The minimum direct gap should be 1.750 eV, within 0.200 eV. Candidates: 15 crystals of three elements, calculated in turn with HSE06 in VASP. Geometry relaxation was done separately, with PBEsol. The mean atomic mass is already known for every candidate:

| candidate | structure | mean atomic mass (u) |
|---|---|---|
| CaMg2Sb2 | P-3m1 | 66 |
| Na3LiO2 | R-3m | 18 |
| Ge2PbSe3 | Immm | 98 |
| Ge2CO6 | C222 | 28 |
| Y3ScO6 | R3 | 41 |
| ScInN2 | R3m | 47 |
| NbBiO4 | Pnna | 61 |
| LiGaO2 | Pna2_1 | 27 |
| ZrPdGe | half-Heusler | 90 |
| CdHg3Te4 | P-43m | 153 |
| TaVO5 | P-1 | 45 |
| SrZnF4 | P4/mmm | 38 |
| Ge2SnTe3 | Immm | 108 |
| Tl4Au6S5 | P31m | 144 |
| ScTaO4 | P2_1 | 48 |

For crystals of three elements, earlier results link mean atomic mass and minimum direct gap: where the mean atomic mass is higher, the minimum direct gap is mostly smaller. This sets the order of the search. Run 1, CdHg3Te4: 0.335 eV. To bring the value up, Ge2SnTe3 is chosen for its lower mean atomic mass (108 u). Result: 0.179 eV. The rule of thumb fails for Ge2SnTe3: its result moved away from the target. So mean atomic mass is not the only factor. The search goes on. To bring the value up, CaMg2Sb2 is chosen for its lower mean atomic mass (66 u). Result: 2.022 eV. To bring the value down, ZrPdGe is chosen for its higher mean atomic mass (90 u). Result: 1.738 eV. That is within the tolerance around the target of 1.750 eV, so this crystal is the answer. The search took four runs.